Screening crystals that contain strontium for a given transverse speed of sound

Among 10 crystals that contain strontium, we look for one whose transverse speed of sound is 3.38 km/s, to within 0.07 km/s. Each candidate is calculated separately with SevenNet-l3i5+D3(BJ), using SevenNet.

For reference, we list the volume per atom of each candidate. These values come from earlier calculations.

| candidate | structure | volume per atom (Å³) |
|---|---|---|
| BaSrTiSnO6 | I-4 | 13.216 |
| BaSr3Sn4O8 | P1 | 17.891 |
| Sr3TaGa3Si2O14 | P321 | 13.336 |
| Sr3TaAl3Si2O14 | P321 | 12.868 |
| BaSrZrTiO6 | F-43m | 13.589 |
| BaSrCl2F2 | Imma | 21.750 |
| BaSrZr2O6 | Pmm2 | 14.873 |
| SrO | rock salt | 17.169 |
| Ba3SrCl4F4 | I4mm | 22.641 |
| SrSnO2 | P2_1/c | 17.133 |

To choose among the candidates, we use a trend seen in earlier results for crystals that contain strontium: those with a larger volume per atom mostly show a lower transverse speed of sound. We begin with Sr3TaGa3Si2O14, which gives 3.00 km/s. That lies below the target, so we look for a smaller volume per atom. The choice is Sr3TaAl3Si2O14, whose volume per atom is 12.868 Å³, and the result is 3.38 km/s. The result lies within the tolerance, which makes this the crystal sought. No further candidates need to be checked.